Which of 14 films that contain ruthenium has a surface energy of 2.52 J/m², within 0.05 J/m²? The surface energy is calculated with PBEsol in GPAW, one candidate at a time.

Below is the mean nearest-neighbour distance for each candidate, as found in earlier calculations.

```
candidate        crystal structure    film  mean nearest-neighbour distance (Å)
RuAs2(100)                    Pnnm  13.6 Å                               2.4038
NbRuO4(100)                   Cmmm   9.7 Å                               1.9363
Al4CuRu(100)                P2_1/m   4.1 Å                               2.4440
NiPd2RuGe2(100)             P4/nmm   5.5 Å                               2.4365
NiRu(110)                   P4/mmm   5.4 Å                               2.5046
AlRu3(010)                    Immm   4.3 Å                               2.5389
NiRu2Si2Ge(110)             P4/mmm   8.4 Å                               2.4443
CuRu(10-10)                   R-3m   5.3 Å                               2.4950
HfRu(110)                CsCl type   6.8 Å                               2.7258
LaRu2P2(101)                I4/mmm  11.3 Å                               2.4564
CoRuSiGe(110)                 P4mm   8.8 Å                               2.3336
Al3NiRu2(100)                 Cmmm   8.2 Å                               2.5185
Al2Ru(001)                    Fddd  11.0 Å                               2.5587
TaAlRu2(110)                P4/mmm   8.7 Å                               2.5908
```

Earlier results for films that contain ruthenium suggest that a larger mean nearest-neighbour distance usually comes with a higher surface energy. The search uses this.

NbRuO4(100) comes first. Its surface energy is 1.21 J/m². The result falls short of the target, so a crystal with a larger mean nearest-neighbour distance follows. RuAs2(100), with 2.4038 Å, gives 2.31 J/m². By a straight line through the two latest results, the target lies near a mean nearest-neighbour distance of 2.4930 Å. CuRu(10-10), at 2.4950 Å, is nearest and gives 2.52 J/m². That matches 2.52 J/m² within the tolerance. The search stops after three runs.